We look for the pressure at which the electron–phonon coupling constant of TaC (rock salt) reaches 0.84, within 0.01, using r2SCAN in the unnamed plane-wave code. Runs can only be done at 0, 4, 8, 12 and 16 GPa.

First, at 12 GPa: 0.86.

Too high so far. To find the right direction, a second run at 8 GPa is made, giving 0.90.

That step went the wrong way, so the next run is at 16 GPa, on the other side. It gives 0.83.

Since this falls within the tolerance, no further run is needed.